Problem: find the biaxial strain in the (0001) plane for which the in-plane stress of AlGaO3 (R3m) equals −5.273 GPa within a tolerance of 1.000 GPa. Calculations use PBEsol in VASP 6.6.1. Consider only -2, -1, +1 and +2 %, since runs at any other setting are not possible here.

Start with +2 %. The result is 9.175 GPa. The value so far is too high. Since more stretching needs more tensile stress, the next setting is +1 %. It gives 4.850 GPa. The line through the two most recent results meets the target at roughly −1.3 %. Rounded to an available setting, this is −1 %, giving −5.424 GPa. The value is accepted. In total, three runs were made.